Calculations with RPBE in VASP were used to find the pressure at which NbC (rock salt) attains a Drude plasma energy of 7.416 eV, within 0.006 eV. No settings other than 0, 1.5, 3 and 6 GPa can be used in the calculations.

A first run was made at 0 GPa and gave 7.382 eV. Since the first run, at the outermost setting, gave too low a value, only one direction was left open. Accordingly, 1.5 GPa was examined next, and 7.413 eV was obtained. The target of 7.416 eV was thus met within the tolerance, and no further runs were made.